We look for a density of 11.21 g/cm³, within 0.30 g/cm³, among 11 crystals of space group Amm2. The density is calculated with r2SCAN in GPAW, one candidate at a time.

Here is the mean atomic mass of each candidate. These values are already known.

```
candidate    mean atomic mass (u)
CaZn3O4                      37.5
Zn9Cd                        70.1
TaVFe2O8                     39.3
CaHf2PbO6                    70.0
NbWSi3Ge                     72.3
Ti3CoPd2Ge3                  70.4
BaTi2PbO6                    53.6
Pd4Pt2Si3                   100.0
WSiGe                        94.9
TiGeO3                       33.7
Ba2TiSnO6                    53.7
```

Earlier results for crystals of space group Amm2 link the two properties: a higher mean atomic mass mostly comes with a higher density. This holds for crystals of space group Amm2, and we use it to guide the choice.

First up is BaTi2PbO6, with a density of 6.80 g/cm³. Too low. The next candidate should have a higher mean atomic mass. We choose WSiGe, whose mean atomic mass is 94.9 u, and get 11.04 g/cm³. So the search ends here, after two runs. This is the crystal we wanted.